**Searching crystals that contain thallium for a given band gap**

Problem: which of the 14 crystals that contain thallium has a band gap of 2.797 eV, to within 0.080 eV? The band gap is calculated with r2SCAN+D3(BJ) in VASP 6.6.1, one candidate at a time.

For reference, earlier calculations provide the mean nearest-neighbour distance of every candidate:

| candidate | mean nearest-neighbour distance (Å) |
|---|---|
| La3Tl (Cu3Au type) | 3.55 |
| TaTlSe4 (P-6m2) | 2.71 |
| NaTlF2 (R-3m) | 2.44 |
| BaTl2O2 (R-3m) | 2.63 |
| Al2GaTl3TeSe5 (Cm) | 2.50 |
| Tl2O (R-3m) | 2.53 |
| GaTlTeSe (P6_3mc) | 2.64 |
| GaTlTeSe (P-3m1) | 2.64 |
| TlBi2 (P6/mmm) | 3.31 |
| GaTlS2 (P-6m2) | 2.47 |
| Al3Tl3TeSe5 (Cm) | 2.50 |
| NbTlTe2Se2 (P-6m2) | 2.82 |
| Ga3Tl3TeSe5 (Cm) | 2.51 |
| AlGa2Tl3TeSe5 (Cm) | 2.51 |

In earlier results for crystals that contain thallium, the mean nearest-neighbour distance and band gap mostly move in opposite directions, a larger mean nearest-neighbour distance going with a smaller band gap. This shapes the choice. Candidate 1 is Al2GaTl3TeSe5, with a band gap of 0.982 eV. Too low, so NaTlF2 is tried next, with its smaller mean nearest-neighbour distance of 2.44 Å. Result: 2.756 eV. This is the crystal we were looking for, so the search ends here.